Matching the band gap of NbFeSb (half-Heusler) to a goal through the strain along [001] under uniaxial stress

At what strain along [001] under uniaxial stress does the band gap of NbFeSb (half-Heusler) come to 0.41 eV, within 0.01 eV? Calculations with WC in Quantum ESPRESSO 7.5 answer this. Before these calculations, all structures were relaxed with PBEsol. The available settings are limited to 0, +1.5, +3 and +4.5 %.

Starting at 0 %, the result is 0.53 eV. The first run already used a setting at one end of the range, and its result came out too high. That leaves only the settings on one side, so the next run uses +3 %, which gives 0.44 eV. A straight line through the last two runs reaches the target at about +4.0 %. The nearest setting available is +4.5 %, which gives 0.40 eV. This lies within the tolerance around the target of 0.41 eV, and the search stops after three runs.

All the runs from this section are collected in the following table, in the order in which they were done.

\begin{tabular}{lr}
\hline
strain (\%) & band gap (eV) \\
\hline
0 & 0.53 \\
3 & 0.44 \\
4.5 & 0.40 \\
\hline
\end{tabular}